We screen 10 crystals of four elements for a volume per atom of 10.84 Å³, allowing 0.60 Å³, with sequential r2SCAN calculations in the unnamed code. For every candidate, the mean atomic mass is already known and appears in the table below.

| candidate | structure | mean atomic mass (u) |
|---|---|---|
| TiIrRuW | P4mm | 131.2 |
| ZrHf2VN4 | P3m1 | 69.4 |
| Ba2TiSnO6 | Amm2 | 53.7 |
| Ca2LaTaO6 | C2/m | 49.6 |
| LuYSc2O6 | Imm2 | 45.0 |
| Sc2Ag2TeSe3 | Fmm2 | 83.8 |
| NbGaCu4O8 | I-4m2 | 38.9 |
| HgPb2SeS2 | P-3m1 | 126.3 |
| BaSrIrO4 | I4mm | 68.7 |
| Na4TiP2O9 | Cmme | 21.6 |

The choice follows a trend from earlier results: among crystals of four elements, a higher mean atomic mass mostly comes with a larger volume per atom.

For Ba2TiSnO6, the first candidate, the calculation gives 13.62 Å³. This is too high, so we turn to a crystal with a lower mean atomic mass: NbGaCu4O8, with a mean atomic mass of 38.9 u, gives 11.39 Å³. The value matches the target of 10.84 Å³ within the tolerance, so this crystal ends the search after two runs.